Task: find the biaxial strain in the (10-10) plane at which AlCuO2 (P6_3/mmc) has a volume per atom of 9.791 Å³ (tolerance 0.020 Å³). Calculations are run with r2SCAN in the unnamed plane-wave code. Only the settings -0.8, 0, +0.8 and +1.6 % are available for calculation.

Starting at 0 %, a value of 9.896 Å³ is found. The value so far is too high. Since stretching a crystal usually gives it more volume, the next setting was taken on the side this indicates: -0.8 %, which gave 9.782 Å³. This is within the tolerance, and the search ends.